Selecting from crystals of space group R3 by band gap

Using Quantum ESPRESSO 7.5 with PBEsol, we calculate the band gap of 10 crystals of space group R3, one at a time, until one reaches 1.499 eV within 0.100 eV. For all candidates, the mean atomic mass is known in advance:

<table>
<tr><th>candidate</th><th>mean atomic mass (u)</th></tr>
<tr><td>FeRuBi2O6</td><td>67.1</td></tr>
<tr><td>Pt3RuSi3Ge</td><td>105.4</td></tr>
<tr><td>Li2ZrWO6</td><td>38.5</td></tr>
<tr><td>Na2Li2Ta3NbO12</td><td>44.4</td></tr>
<tr><td>SiGe</td><td>50.4</td></tr>
<tr><td>Mg4Si3GeSe12</td><td>60.1</td></tr>
<tr><td>Ga3SbO6</td><td>42.7</td></tr>
<tr><td>VAl2BiO6</td><td>41.0</td></tr>
<tr><td>MgCdSn2O6</td><td>47.0</td></tr>
<tr><td>LiAgIr2O6</td><td>59.5</td></tr>
</table>

For crystals of space group R3, earlier results suggest that the band gap is mostly smaller where the mean atomic mass is higher, and the search follows this trend.

Starting with Mg4Si3GeSe12, we obtain a band gap of 0.296 eV.

The value is too low, and Ga3SbO6, having a lower mean atomic mass of 42.7 u, is therefore examined. It gives 1.485 eV.

This crystal is the one we were looking for, and the search ends here after two runs.